The question here is which of 11 films with (100) faces has a minimum direct gap of 2.02 eV, to within 0.08 eV. We calculate the minimum direct gap for one candidate at a time with LDA in SIESTA.

The table below lists the mean nearest-neighbour distance for each candidate, taken from earlier calculations.

| candidate | crystal structure | film | mean nearest-neighbour distance (Å) |
|---|---|---|---|
| K5Ba2Sb3(100) | I4/mmm | 11.6 Å | 3.408 |
| Al2Ga2In2As3P3(100) | – | 8 Å, P at the surface | 2.413 |
| GeO2(100) | rutile | 6.7 Å | 1.851 |
| TiO2(100) | rutile | 4.6 Å | 1.809 |
| Ca2SnO4(100) | Pbam | 8.6 Å | 2.122 |
| Ga2O3(100) | C2/m | 17.9 Å | 1.857 |
| LiGaO2(100) | Pna2_1 | 8.1 Å | 1.801 |
| GaInTeS(100) | Pmn2_1 | 6.1 Å | 2.523 |
| ZnO(100) | P4_2/mnm | 11.0 Å | 1.886 |
| GeSnO4(100) | Cmmm | 9.8 Å | 1.914 |
| Cd3Br4F2(100) | I4/mmm | 11.9 Å | 2.379 |

For films with (100) faces, previous results suggest that the minimum direct gap is usually smaller when the mean nearest-neighbour distance is larger. This steers the search.

For Ca2SnO4(100), the first candidate, the calculated minimum direct gap is 1.83 eV. This is below the target, so we move to a crystal with a smaller mean nearest-neighbour distance, namely GeSnO4(100) (1.914 Å), which gives 0.42 eV. With GeSnO4(100), the result moves further from the target rather than closer, so the mean nearest-neighbour distance alone cannot guide the search. We keep going. Since the value is too low, a crystal with a smaller mean nearest-neighbour distance comes next. That is LiGaO2(100), at 1.801 Å, and it yields 1.98 eV. This is the crystal in question, found after three runs.